Among 11 crystals that contain iron, I look for one with a density of states near the Fermi level of 0.686 states/eV per atom, allowing 0.020 states/eV per atom either way. Each candidate is calculated separately with PBE in VASP 6.6.1. From earlier calculations I already know the mean nearest-neighbour distance of each candidate:

```json
[
  {"candidate": "Fe5Pt2Ru (Cmmm)", "mean nearest-neighbour distance (Å)": 2.6252},
  {"candidate": "Fe4Ni3 (R-3m)", "mean nearest-neighbour distance (Å)": 2.5053},
  {"candidate": "FeMoP2 (P-3m1)", "mean nearest-neighbour distance (Å)": 2.3135},
  {"candidate": "LiFeAsO4 (I-4)", "mean nearest-neighbour distance (Å)": 1.8155},
  {"candidate": "Fe3Ni2 (R-3m)", "mean nearest-neighbour distance (Å)": 2.4353},
  {"candidate": "FeCoPd2 (Cm)", "mean nearest-neighbour distance (Å)": 2.5133},
  {"candidate": "Fe3Pd (P-6m2)", "mean nearest-neighbour distance (Å)": 2.6069},
  {"candidate": "FeNiB (Fmmm)", "mean nearest-neighbour distance (Å)": 2.1342},
  {"candidate": "FePd2 (P-3m1)", "mean nearest-neighbour distance (Å)": 2.6351},
  {"candidate": "Y2Al3Fe (R-3m)", "mean nearest-neighbour distance (Å)": 2.8515},
  {"candidate": "FeCuPt2O4 (C2/m)", "mean nearest-neighbour distance (Å)": 1.9461}
]
```

Within crystals that contain iron, the earlier data show that a larger mean nearest-neighbour distance usually means a higher density of states near the Fermi level. This guides which crystal I look at next.

I begin the search with Fe4Ni3 and obtain a density of states near the Fermi level of 0.925 states/eV per atom. Too high, so the next candidate should have a smaller mean nearest-neighbour distance. I pick FeNiB, with 2.1342 Å, which gives 0.790 states/eV per atom. From the last two results, a straight line suggests a mean nearest-neighbour distance near 1.8483 Å. I take LiFeAsO4, the nearest of those left at 1.8155 Å, and obtain 0.691 states/eV per atom. This crystal meets the requirement, so no further candidates need to be checked.